Hunting through crystals that contain germanium for a target minimum direct gap

I had 11 crystals that contain germanium and wanted one with a minimum direct gap of 1.150 eV, give or take 0.100 eV. Using PBE in Quantum ESPRESSO, I calculated the minimum direct gap for one candidate after another. The structures themselves come from an earlier relaxation with PBEsol. For every candidate, the mean atomic mass is already known:

```
candidate           mean atomic mass (u)
Ba3GeSe4 (Pm-3m)                  100.06
NaLaGe2O6 (I-42m)                  40.32
Si3GeO8 (P-4)                      23.74
Ge3SnO8 (Cmmm)                     38.72
SiGeN2O (Cc)                       28.95
Si5Ge2C3 (C2)                      32.17
Ge5Te2Se2S (Cm)                    80.84
Ca2GeO4 (P-3m1)                    30.97
Si2Ge (P-3m1)                      42.93
Ge4Sn3Te3Se4 (R3m)                 96.10
NaGeNO (Pca2_1)                    31.41
```

Earlier results for crystals that contain germanium show that those with a higher mean atomic mass mostly have a smaller minimum direct gap, and I used this to guide my choice.

The first candidate is SiGeN2O, and its minimum direct gap comes out as 3.907 eV.

That is too high, so next comes a crystal with a higher mean atomic mass: Ge5Te2Se2S, with 80.84 u. It gives 0.325 eV.

That is too low, so next comes a crystal with a lower mean atomic mass: Si2Ge, with 42.93 u. It gives 1.218 eV.

This is the crystal I was looking for, and the search ends after three runs.